Which of 11 crystals that contain magnesium has a band gap of 3.8 eV, within 0.2 eV? The band gap is calculated with rSCAN in GPAW, one candidate at a time. The atomic positions and cell shapes come from a prior relaxation at the PBE level. Each candidate's mean atomic mass is known from the outset and appears in the table below.

| candidate | mean atomic mass (u) |
|---|---|
| MgCuBiBr (P4/mmm) | 94.2 |
| MgCd2Se3 (I-4m2) | 81.0 |
| MgZnSeS (R3m) | 50.2 |
| BaMgGa4 (Pmmm) | 73.4 |
| MgSc3HfIn3O12 (C2) | 43.7 |
| Mg2TiSiO6 (R3) | 22.1 |
| Mg2In2O5 (P6_3/mmc) | 39.8 |
| MgCdS2 (P3m1) | 50.2 |
| CaMgF4 (P4/mmm) | 23.4 |
| MgZnSi2O6 (P2/m) | 24.2 |
| MgCdO2 (P3m1) | 42.2 |

Earlier results for crystals that contain magnesium show that those with a higher mean atomic mass mostly have a smaller band gap, and this guides the choice among the candidates.

Calculated first, MgZnSeS has a band gap of 2.4 eV.

Since the value is too low, the next candidate should have a lower mean atomic mass. Mg2In2O5, with 39.8 u, gives 1.9 eV.

The outcome for Mg2In2O5 runs against the rule of thumb and takes the value away from the target. Other factors besides the mean atomic mass must play a part, and the search continues. With the value below the target, Mg2TiSiO6 is chosen for its lower mean atomic mass of 22.1 u. Its result is 3.8 eV.

This crystal fulfils the requirement, and no further candidates need to be examined.